A crystal with a chosen effective electron mass among crystals that contain silicon

Task: among 9 crystals that contain silicon, find one with an effective electron mass of 0.471 mₑ, within 0.009 mₑ. Method: PBE. Program: SIESTA 5.4.2. One candidate per run. The band gap of every candidate is known from earlier calculations:

| candidate | structure | band gap (eV) |
|---|---|---|
| Cd2SiSnN4 | Pc | 0.667 |
| Mg3CdSi2Ge2N8 | P1 | 2.262 |
| Al2Ga2SiO8 | C2/m | 3.058 |
| Li2SiO3 | Cmc2_1 | 5.024 |
| SiGeO4 | P-3m1 | 3.421 |
| Na2SiO3 | Cmc2_1 | 3.861 |
| SiSnC2 | R3m | 0.933 |
| ZnSi2SnO7 | C2 | 2.754 |
| K2SiO3 | Cmc2_1 | 3.870 |

Earlier data on crystals that contain silicon: band gap and effective electron mass mostly rise together. So a larger band gap points to a larger effective electron mass. This guides the selection.

The search starts with ZnSi2SnO7. Result: 0.373 mₑ. Too low. So the next candidate has a larger band gap. This is Na2SiO3, at 3.861 eV. Result: 0.467 mₑ. This crystal meets the target. The search is complete.